In this example we ask which of 12 crystals that contain bismuth has a longitudinal speed of sound of 3.03 km/s, within 0.10 km/s. The longitudinal speed of sound is calculated for one candidate at a time, using PBEsol in the unnamed code. The table below lists the volume per atom of each candidate, as known from earlier calculations.

```
candidate      structure  volume per atom (Å³)
LaBiO4              C2/c                 14.65
Ba2TaBiO6           C2/m                 15.52
AgBiPCl           Pmn2_1                 23.21
Ba8Bi4H2O         I4/mmm                 33.93
IrBi3               Im-3                 28.25
ScBiO4               I-4                 26.68
NbBiO4              P2/c                 13.05
Li7BiO6               R3                  9.82
SrBiClO2            Cmcm                 19.54
Li2In4Bi2Se3S         C2                 28.70
Bi2Se3             P-3m1                 29.12
NaBiSe2             R-3m                 26.37
```

Among crystals that contain bismuth, a larger volume per atom has mostly gone together with a lower longitudinal speed of sound in earlier results. This helps us decide which candidate to try next.

1. To begin with, we calculate Li7BiO6 and find a longitudinal speed of sound of 5.96 km/s.
2. The result exceeds the target. Following the rule of thumb, we move to a larger volume per atom and calculate IrBi3, whose volume per atom is 28.25 Å³. The result is 3.46 km/s.
3. Assuming a straight line through the two most recent points, the target should correspond to a volume per atom of about 31.42 Å³. We therefore calculate Bi2Se3, whose volume per atom of 29.12 Å³ is closest, and obtain 2.41 km/s.
4. The result falls short of the target. Following the rule of thumb, we move to a smaller volume per atom and calculate Li2In4Bi2Se3S, whose volume per atom is 28.70 Å³. The result is 3.01 km/s.

Its value matches the target of 3.03 km/s within the tolerance, so this crystal is the one we sought.